Hunting through crystals that contain selenium for a target volume per atom

My aim was a crystal with a volume per atom of 27.0 Å³, within 0.3 Å³, chosen from 9 crystals that contain selenium. I calculated each candidate's volume per atom in turn with SCAN+rVV10 in VASP. I started from the known mean atomic mass of each candidate:

```
candidate	structure	mean atomic mass (u)
FeSe	rock salt	67.4
InSe	P-6m2	96.9
MgGaInSe4	R3m	75.0
MgAu2SiSe3S	Cm	89.4
Bi4Te4SeS	P2/m	145.7
MgCu2SiSe3S	Cm	56.1
Li2MgSiSe3S	Cm	41.9
CdSe	P6_3/mmc	95.7
Zn3HgSe4	P-4m2	89.1
```

To pick the next candidate, I leaned on a pattern seen in earlier results for crystals that contain selenium: where the mean atomic mass is higher, the volume per atom is mostly larger as well. The first candidate is Li2MgSiSe3S, and its volume per atom comes out as 22.1 Å³. The result is below the target, so I picked MgGaInSe4, whose mean atomic mass is higher at 75.0 u. It gives 25.4 Å³. A linear estimate points to a mean atomic mass of roughly 91.0 u. Among the remaining crystals, MgAu2SiSe3S is closest at 89.4 u, and its result is 22.9 Å³. The result for MgAu2SiSe3S moved away from the target, against the rule of thumb, so the mean atomic mass is not all that counts. I carried on with the search. Since the value is too low, I chose CdSe, with a mean atomic mass of 95.7 u, which is higher. The result is 27.1 Å³. That value is what I was looking for, so the search ends with this crystal.